This page records a search for the biaxial strain in the (001) plane at which the mean nearest-neighbour distance of MgHgPb2As4 (I-4) comes to 2.638 Å, with a tolerance of 0.001 Å. All runs use TM in VASP. The set of possible runs is fixed: -0.5, 0, +0.5 and +1 %.

At -0.5 %, the first value obtained is 2.634 Å. So far the result is too low, and we know that stretching a crystal usually moves its atoms apart. That points to 0 % as the next setting. It gives 2.638 Å. That is within the tolerance, and the search is complete.